### Locating a wanted mean nearest-neighbour distance among crystals of four elements

Among 8 crystals of four elements, the aim is to find a crystal with a mean nearest-neighbour distance of 1.98 Å, within 0.02 Å. The calculations use PBEsol in the unnamed plane-wave code and treat one candidate at a time.

Each candidate's mean atomic mass is known beforehand and is shown in the following table.

\begin{tabular}{lrr}
\hline
candidate & structure & mean atomic mass (u) \\
\hline
LuInSi2O7 & C2 & 42 \\
InGaZnO4 & Imma & 45 \\
In6AsPN4 & P3m1 & 71 \\
Ba2MgTeO6 & Fm-3m & 52 \\
TiAlCuAg & P4mm & 62 \\
Si3GePb2C6 & P31m & 54 \\
Li2HgSiSe4 & I-42m & 70 \\
BaTi2SnO6 & P4/mmm & 45 \\
\hline
\end{tabular}

For crystals of four elements, earlier results indicate that the mean atomic mass and the mean nearest-neighbour distance tend to rise together: a higher mean atomic mass mostly means a larger mean nearest-neighbour distance. The choice of candidates follows this.

The search starts with TiAlCuAg, which gives a mean nearest-neighbour distance of 2.63 Å. With the value too high, a candidate with a lower mean atomic mass follows. LuInSi2O7, whose mean atomic mass is 42 u, gives 1.73 Å. This is too low, so a crystal with a higher mean atomic mass is next: Si3GePb2C6, whose mean atomic mass is 54 u. It gives 1.95 Å. For reference, the mean atomic mass sought lies in the interval from 54 u to 62 u, as follows from the results so far and the rule used to choose candidates. The untried candidates all lie outside this interval. The search therefore closes without a match, and the closest computed value is 1.95 Å, for Si3GePb2C6.